**Which of the crystals of space group Imm2 that contain arsenic has the lattice parameter a we want**

Among 12 crystals of space group Imm2 that contain arsenic, I searched for one with a lattice parameter a of 4.08 Å, within 0.02 Å. The calculations used LDA in CP2K, one candidate per run.

Below is the mean atomic mass of each candidate, known before the search.

```
candidate    mean atomic mass (u)
In3BiAsP                    109.9
AlIn2As2N                    70.1
Ga3Sb2As                     87.9
Ga3AsP2                      57.7
In3AsP2                      80.2
GaInBAs3                     70.0
Ga3In2As5                    81.3
Ga5AsP4                      54.7
AlGa2As3                     65.2
Ga5Sb3As2                    86.4
Al3AsP2                      36.3
AlGa2In2As5                  77.1
```

For crystals of space group Imm2 that contain arsenic, earlier results link the two properties. Those with a higher mean atomic mass mostly have a larger lattice parameter a. I picked candidates on that basis. The first candidate is Ga5AsP4. Its lattice parameter a comes out as 3.85 Å. That is too low. So the next candidate has a higher mean atomic mass: AlGa2In2As5, at 77.1 u. It gives 4.09 Å. So this is the crystal that meets 4.08 Å.